Finding a crystal with a wanted ionisation energy among films with (010) faces

Using PBEsol in SIESTA, I calculated the ionisation energy for one candidate at a time, to find which of 16 films with (010) faces reaches 9.05 eV within 0.10 eV. Before these calculations, the structures were relaxed with PBE.

The table below lists the band gap of each candidate, as known from earlier calculations.

```
candidate        crystal structure              film  band gap (eV)
Li2ZrO3(010)                  C2/c             9.1 Å            3.0
HfSiO4(010)                   Cmmm             9.8 Å            1.0
SiGeSn(010)                     Cm   8.4 Å, H-capped            1.2
AlGa5P6(010)                    Cm             5.8 Å            0.4
AlBN2(010)                      Cm             6.8 Å            1.9
Al2GaIn2P5(010)                 Cm             6.0 Å            0.6
SiGe(010)                     Imm2  17.8 Å, H-capped            0.8
Sc2TiSiO7(010)                  Cm            13.1 Å            3.7
Sc2AlInN4(010)                C2/m             7.9 Å            0.6
TiSiO4(010)                   Cmmm            12.7 Å            1.1
CaF2(010)                     Pnma             3.6 Å            8.0
Si2N2O(010)                 Cmc2_1             5.5 Å            2.6
MgSiP2(010)                 Pna2_1             8.1 Å            1.6
Mg3CdO4(010)                  C2/m             6.2 Å            0.9
Sr2ZnWO6(010)               P2_1/c             8.5 Å            2.1
Ga2S3(010)                      Cc             6.6 Å            2.0
```

In earlier results for films with (010) faces, the band gaps and ionisation energies mostly rise together, a larger band gap going with a higher ionisation energy. I used this when choosing among the candidates.

The first calculation, for MgSiP2(010), gave 5.45 eV. The result being too low, the next candidate was CaF2(010), which has a larger band gap (8.0 eV). It gave 9.03 eV. That result identifies the crystal I was looking for, and no further candidates were examined.